Finding the biaxial strain in the (001) plane that gives Ga2O3 (C2/m) a chosen volume per atom

The question is at which biaxial strain in the (001) plane the volume per atom of Ga2O3 (C2/m) reaches 10.35 Å³, within 0.02 Å³. We answer it with PBEsol calculations in VASP. In this protocol, the allowed settings are fixed to -2.4, -1.6, -0.8 and 0 %. Intermediate settings cannot be run.

At 0 %, the first calculation gives 10.58 Å³. Known from physics: stretching a crystal usually gives it more volume. With the current value too high, the search moves to -1.6 % and obtains 10.36 Å³. Since this value is within the tolerance, we stop here, after two runs.